### On the choice of share of S replaced by Se for a specified band gap in SiS2 (I-42d)

The question is at which share of S replaced by Se the band gap of SiS2 (I-42d) reaches 2.256 eV, within 0.020 eV. It is answered by calculations with PBEsol in VASP. At settings other than 0, 25, 50, 75 and 100 %, no runs could be done.

At 0 %, the first calculation yields 2.908 eV. Since the search began at an end of the range and the result there is too high, only one side of the range is left to examine. The calculation at 50 % gives 2.372 eV.

Since the result moved toward the target without reaching it, the next run is made further on, at 75 %. It yields 2.307 eV. A straight line through the last two runs reaches the target at about 95 %. The nearest available setting is 100 %, which gives 2.251 eV. The deviation from the target is now within the tolerance, and the search is concluded.